# Target band gap for Sr2ScNbO6 (Amm2): search over the biaxial strain in the (010) plane

This section finds the biaxial strain in the (010) plane that gives Sr2ScNbO6 (Amm2) a band gap of 0.89 eV. The tolerance is 0.03 eV. WC calculations in SIESTA are used. The available settings are -3, -1.5, 0, +1.5 and +3 %. No other settings can be run.

At -1.5 %, the first run gives 1.08 eV. The value is too high, and the direction is not yet known. A run at 0 % gives 1.22 eV. From a straight line through the last two points, the target lies at about -3.5 %. The run at -3 % gives 0.91 eV. This value is within the tolerance of the target. The search took three runs in total.